## Candidates from crystals of space group P4/mmm that contain lead with a required transverse speed of sound

Among 12 crystals of space group P4/mmm that contain lead, one with a transverse speed of sound of 1.561 km/s (tolerance 0.070 km/s) is sought. Candidates are calculated one after the other with PBEsol in VASP 6.6.1.

Known values of the mean atomic mass for the candidates are collected in this table.

```
candidate  mean atomic mass (u)
LaSn2Pb                   145.9
ScPb2SbO6                  67.7
HgPbSe2                   141.4
Pb2SeS                    131.4
LaPdPb2                   164.9
SrPb                      147.4
CaPbF4                     53.9
CsPbBr2Cl                 107.1
CaPbTe2                   125.6
InCuPb2                   148.2
TaPbNO2                    86.8
Ba2ZrPbO6                  66.9
```

Among crystals of space group P4/mmm that contain lead, a higher mean atomic mass has mostly gone together with a lower transverse speed of sound in earlier results. The search uses this as a guide.

For Pb2SeS, the first crystal calculated, the result is 1.953 km/s.

This is too high, so a crystal with a higher mean atomic mass is next: InCuPb2, whose mean atomic mass is 148.2 u. It gives 0.961 km/s.

Following a straight line through the last two results, the target should lie near a mean atomic mass of 138.0 u. The closest remaining candidate, HgPbSe2 at 141.4 u, gives 1.538 km/s.

Since this is within the tolerance of the target, no further crystals need to be examined.